**Matching a target mean nearest-neighbour distance among crystals of space group Imm2**

Which of 10 crystals of space group Imm2 has a mean nearest-neighbour distance of 2.5037 Å, within 0.0300 Å? The mean nearest-neighbour distance is calculated with SevenNet-l3i5 in SevenNet 0.13.0, one candidate at a time. The table below gives the known mean atomic mass of each candidate.

```
candidate,mean atomic mass (u)
ZnCdHgSe3,102.55
LuYAl2O6,41.38
Cd3TeSe2,103.80
Sc2GeTe2Se2,82.24
BaSrZr2O6,50.34
ScAl2GaO6,26.46
Ge9Pb,86.09
Zn3TeSe2,80.28
Mg2Hg3Se5,104.52
Hg3TeSe2,147.89
```

Earlier results for crystals of space group Imm2 show that those with a higher mean atomic mass mostly have a larger mean nearest-neighbour distance, which helps guide the choice.

For the first candidate, BaSrZr2O6, the calculated mean nearest-neighbour distance is 2.2266 Å. The result is below the target. Moving to a higher mean atomic mass, we try Sc2GeTe2Se2 (82.24 u), which gives 2.7352 Å. A straight line through the last two results puts the target at a mean atomic mass of about 67.72 u. Of the crystals left, Zn3TeSe2 comes nearest, at 80.28 u, and gives 2.5168 Å. This is the crystal we were looking for, found after three runs.